Among 14 crystals of space group I4/mmm that contain copper, we look for a longitudinal speed of sound of 4.81 km/s, within 0.06 km/s. One candidate at a time, PET-OMat-S calculations in UPET 0.3.1 give the longitudinal speed of sound.

The following table gives the mean nearest-neighbour distance of the candidates, taken from earlier calculations.

\begin{tabular}{lr}
\hline
candidate & mean nearest-neighbour distance (Å) \\
\hline
Zn4NiCu3 & 2.5831 \\
Co2Cu & 2.4466 \\
Al4Co2CuRu & 2.4756 \\
In8CoCuPd2 & 2.7164 \\
InCuPd2 & 2.7622 \\
AlCu3Pt4 & 2.6357 \\
Cu4Ag3 & 2.6104 \\
Fe2CoCu & 2.4926 \\
CoCu8 & 2.5357 \\
AlCuPt2 & 2.6625 \\
Ni2Cu2Ir & 2.5057 \\
AlCu8 & 2.5658 \\
VCu8 & 2.5598 \\
Cu8Ru & 2.5524 \\
\hline
\end{tabular}

The choice of candidates follows earlier results for crystals of space group I4/mmm that contain copper, in which those with a larger mean nearest-neighbour distance mostly show a lower longitudinal speed of sound.

For Fe2CoCu, the first candidate, we get 5.28 km/s.

The result is too high. Next comes Cu8Ru, whose mean nearest-neighbour distance is larger at 2.5524 Å, and it yields 4.87 km/s.

That makes this crystal the one we want, and we stop here.